### Which biaxial strain in the (0001) plane gives the wanted minimum direct gap for AlGaSeS (P3m1)

The minimum direct gap of AlGaSeS (P3m1) should come to 3.054 eV, within 0.050 eV. The question is which biaxial strain in the (0001) plane achieves this. Runs with G0W0@PBE in VASP are used to find out. The structures used here come from an earlier relaxation with PBE+D3(BJ). The search is limited to -1.2, 0, +1.2 and +2.4 %. Runs cannot be made at any other setting.

The first run is at +1.2 %. It gives 2.465 eV. Too low so far. To find the direction, the next run is at -1.2 %. The result is 3.075 eV. The result meets the target of 3.054 eV within the tolerance. The search stops after two runs. Exactly 3.054 eV would lie at about -1.12 %. This follows from interpolation between the runs.